Search among 8 crystals of space group Amm2 for a minimum optical phonon frequency of 94 cm⁻¹, within 4 cm⁻¹. Method: r2SCAN in VASP, one candidate per run. Earlier calculations give the following values of volume per atom for the candidates.

| candidate | volume per atom (Å³) |
|---|---|
| Ga3InAs4 | 24.2 |
| GaIn3Sb4 | 33.6 |
| ZrSi3C4 | 11.8 |
| Al4BiP3 | 23.0 |
| HfSi3C4 | 11.7 |
| Si7Ge | 20.4 |
| AlB3P4 | 13.9 |
| B4PN3 | 7.3 |

Guide for the choice: in earlier results on crystals of space group Amm2, those with a larger volume per atom mostly had a lower minimum optical phonon frequency.

The first candidate is GaIn3Sb4, with a minimum optical phonon frequency of 33 cm⁻¹. Below target. Ga3InAs4, whose volume per atom is smaller at 24.2 Å³, gives 45 cm⁻¹. The value is too low. Si7Ge, with a smaller volume per atom of 20.4 Å³, comes next and gives 92 cm⁻¹. This is the crystal that was sought. The search ends.